Which of 10 crystals of space group Pmc2_1 has a maximum zone-centre phonon frequency without LO shift of 490.01 cm⁻¹, within 10.00 cm⁻¹? I calculate the maximum zone-centre phonon frequency without LO shift with PET-MAD-S 1.6 in UPET, one candidate at a time.

Earlier calculations give the bulk modulus for each candidate, as listed here.

```
candidate   bulk modulus (GPa)
ZrTaSi2                  169.1
ZnCdSe2                   53.9
PtIrGe2                  142.6
ZrTiSi2                  133.6
Na2SrCdSb2                30.1
HfTiSiC                  181.5
ZrRuSi2                  147.1
HfVB2                    200.1
PdPtSiGe                 148.5
TiMoSi2                  181.4
```

Earlier results for crystals of space group Pmc2_1 show that those with a higher bulk modulus mostly have a higher maximum zone-centre phonon frequency without LO shift. I use this to choose the next candidate.

1. For PtIrGe2, the first candidate, I get a maximum zone-centre phonon frequency without LO shift of 247.99 cm⁻¹.
2. I need a higher value, so I go to a crystal with a higher bulk modulus. For HfVB2, with 200.1 GPa, I get 736.99 cm⁻¹.
3. The last two results, joined by a straight line, point to a bulk modulus of about 171.1 GPa. I pick ZrTaSi2, the nearest remaining candidate with 169.1 GPa, which gives 445.15 cm⁻¹.
4. From a linear estimate through the last two results, I expect the target near a bulk modulus of 173.9 GPa. The closest remaining candidate is TiMoSi2, at 181.4 GPa. It yields 463.16 cm⁻¹.
5. I draw a straight line through the last two points and read off a bulk modulus of about 199.7 GPa. Among those left, HfTiSiC (181.5 GPa) is nearest, and I get 490.85 cm⁻¹.

It matches the target of 490.01 cm⁻¹ within the tolerance, so this is the crystal I was looking for.